## A crystal with the wanted longitudinal speed of sound among crystals that contain boron

We go through 13 crystals that contain boron one at a time, computing the longitudinal speed of sound with PBEsol in the unnamed code, until one lands within 0.3 km/s of 11.5 km/s. Earlier calculations supply the volume per atom of the candidates. They appear in the following table.

```json
[
  {"candidate": "WB (I4_1/amd)", "volume per atom (Å³)": 10.257},
  {"candidate": "Mo5B6 (Cmmm)", "volume per atom (Å³)": 9.727},
  {"candidate": "AlB2Sb3 (C222_1)", "volume per atom (Å³)": 21.247},
  {"candidate": "Ga3B2P5 (R3m)", "volume per atom (Å³)": 16.533},
  {"candidate": "LaRu3B2 (P6/mmm)", "volume per atom (Å³)": 13.295},
  {"candidate": "AlB2SbAs2 (P3m1)", "volume per atom (Å³)": 18.054},
  {"candidate": "Sc3Al3Ga5BN12 (P31m)", "volume per atom (Å³)": 11.282},
  {"candidate": "TiB2 (P6/mmm)", "volume per atom (Å³)": 8.371},
  {"candidate": "Fe6Si2B (P-62m)", "volume per atom (Å³)": 10.380},
  {"candidate": "GaBAs2 (P3m1)", "volume per atom (Å³)": 17.858},
  {"candidate": "Al2GaB5N8 (Pm)", "volume per atom (Å³)": 7.667},
  {"candidate": "AlAg2BS4 (I-4)", "volume per atom (Å³)": 18.127},
  {"candidate": "B3P2N (Cmc2_1)", "volume per atom (Å³)": 9.437}
]
```

The choice follows a trend from earlier results: in crystals that contain boron, the volume per atom and longitudinal speed of sound mostly move in opposite directions, so a larger volume per atom points to a lower longitudinal speed of sound.

We start with GaBAs2 and get 5.7 km/s. Too low. We pick Al2GaB5N8 with a smaller volume per atom of 7.667 Å³ and obtain 11.4 km/s. The result meets the target of 11.5 km/s, so this crystal is the answer.